At which share of Sc replaced by Al does the lattice parameter c of ScNi (CsCl type) reach 4.9560 Å, within 0.0200 Å? Answered by PET-OMAD-S calculations in UPET 0.3.1. Only 0, 33.3, 66.7 and 100 % are available as settings.

Start at 66.7 %, giving 5.1430 Å. Too high, and the direction is not yet known, so a second run at 100 %: 4.9591 Å. That meets the target of 4.9560 Å within tolerance after two runs. Search complete.